Target: volume per atom of 12.5 Å³, tolerance 0.7 Å³, among 12 crystals of four elements. Volume per atom is computed per candidate, using LDA in SIESTA. Candidates with their known mean atomic mass:

| candidate | mean atomic mass (u) |
|---|---|
| AlIn3B2As6 (Cm) | 70 |
| TaV2SbO10 (Pm) | 40 |
| In4GeBi2Te (I-42m) | 135 |
| YScGaN3 (P3m1) | 41 |
| Cs2Ge2Br3Cl3 (Cm) | 76 |
| ReW2MoS8 (Pm) | 76 |
| CrW2CN2 (Amm2) | 77 |
| Ba2GeSnO6 (P4/mmm) | 56 |
| Cs3TaNb2O9 (P4mm) | 61 |
| CdAu2GeSe4 (I-42m) | 112 |
| NbAlWC (P-3m1) | 79 |
| ScGeBiTe4 (R3m) | 120 |

For crystals of four elements, a higher mean atomic mass has mostly gone with a larger volume per atom in earlier results. That trend steers the selection. Run 1, NbAlWC: 13.5 Å³. This is too high, so a crystal with a lower mean atomic mass comes next: Cs2Ge2Br3Cl3, whose mean atomic mass is 76 u. It gives 29.6 Å³. Cs2Ge2Br3Cl3 moves away from the target despite its mean atomic mass. The rule of thumb is only rough. Result too high. Next candidate TaV2SbO10, mean atomic mass 40 u, lower than before. Result 12.7 Å³. The result is close enough to 12.5 Å³, so this crystal is the one. Search finished.